# Looking for the right band gap among crystals of space group C222

Here the goal is a band gap of 4.260 eV, to within 0.100 eV, and the candidates are 10 crystals of space group C222. Using LDA in SIESTA, we calculate them one at a time. The structures themselves were not relaxed in these calculations. That step had been done earlier with PBE.

The table below gives the mean atomic mass, which is known for all candidates:

| candidate | mean atomic mass (u) |
|---|---|
| Cr2MoGe6 | 71 |
| Ge2SnO6 | 40 |
| Si2GeO6 | 25 |
| Cr2MoSi6 | 41 |
| Ti2Si3Ge | 42 |
| NiAuSn8 | 121 |
| Cr2MoSn6 | 101 |
| ZrHfSi2O8 | 38 |
| TaNb2Si6 | 59 |
| Si2SnO6 | 30 |

For crystals of space group C222, earlier results show that mean atomic mass and band gap tend to move in opposite directions: a higher mean atomic mass mostly means a smaller band gap. We use this to pick the next candidate.

1. Our first calculation, for Si2SnO6, gives 3.105 eV.
2. The value lies below the target. A crystal with a lower mean atomic mass should help, so Si2GeO6 (25 u) is next, giving 4.246 eV.

This is the crystal we were looking for.